**Finding a crystal with a chosen mean nearest-neighbour distance among crystals of two elements**

The target is a mean nearest-neighbour distance of 2.910 Å, within 0.070 Å. The candidates are 9 crystals of two elements. One candidate at a time is calculated with PBE+D3(BJ) in CP2K 2026.2.

The candidates and their known mean atomic masses are listed below.

| candidate | structure | mean atomic mass (u) |
|---|---|---|
| SrCl2 | fluorite | 52.84 |
| CsNa3 | P4/mmm | 50.47 |
| Ge3N4 | Fd-3m | 39.13 |
| AgSe | zinc blende | 93.42 |
| SrSe | rock salt | 83.30 |
| CsI | rock salt | 129.91 |
| SiC | Pnnm | 20.05 |
| CaAg | Cmcm | 73.97 |
| GeO2 | rutile | 34.88 |

For crystals of two elements, the mean atomic mass and the mean nearest-neighbour distance tend to rise together. A higher mean atomic mass usually means a larger mean nearest-neighbour distance. The search uses this pattern.

The search starts with CsNa3. The result is 3.695 Å. The target is lower. Hence SiC is tried, whose mean atomic mass is lower at 20.05 u. Its value is 1.742 Å. The linear estimate from the last two results is a mean atomic mass of roughly 38.24 u. Ge3N4, with 39.13 u, is the closest of those left, and its result is 1.942 Å. The search ends without a match. The results so far and the rule that guided the search place the wanted mean atomic mass between 39.13 u and 50.47 u. No untried candidate has a mean atomic mass in that range. The closest result was that of CsNa3, at 3.695 Å.